The question addressed here is at which shear strain between [010] and [100] the minimum direct gap of NaScSe2O6 (Pnma) reaches 3.684 eV, within 0.005 eV, and calculations with SIESTA at the LDA level are used to answer it. The structures had been optimised beforehand with r2SCAN, a different method from that of the present calculations. Because runs can be performed only at 0, +2.25, +4.5 and +6.75 %, the discussion that follows is confined to these settings.

The search begins at 0 %, where the result is 3.795 eV. A value that is too high at the very end of the range leaves only the settings on one side to be tried, and the search accordingly moved to +4.5 %, where the result was 3.734 eV. A straight line through the last two runs reaches the target at about +8.2 %, and the nearest available setting, +6.75 %, gives 3.686 eV. Since this meets the target of 3.684 eV within the tolerance, the search ended here, having required three runs in all.